At which share of Mn replaced by W does the mean nearest-neighbour distance of Mn2CoNi (Pmmm) reach 2.60 Å? A deviation of 0.01 Å is allowed. The runs use LDA in VASP 6.6.1. The settings at which a calculation may be performed are restricted to 0, 50, 75 and 100 %.

The first run is at 0 %. It gives 2.33 Å. The first run used a setting at one end of the range. Its result was too low. Only settings on one side remain. The next run uses 75 %. It gives 2.47 Å. The last change helped but fell short. Continue in the same direction to 100 %. There the value is 2.60 Å. This result is within the tolerance. In total the search used three runs.

All runs are collected in the table below. The order is the order of calculation.

\begin{tabular}{lr}
\hline
share replaced (\%) & mean nearest-neighbour distance (Å) \\
\hline
0 & 2.33 \\
75 & 2.47 \\
100 & 2.60 \\
\hline
\end{tabular}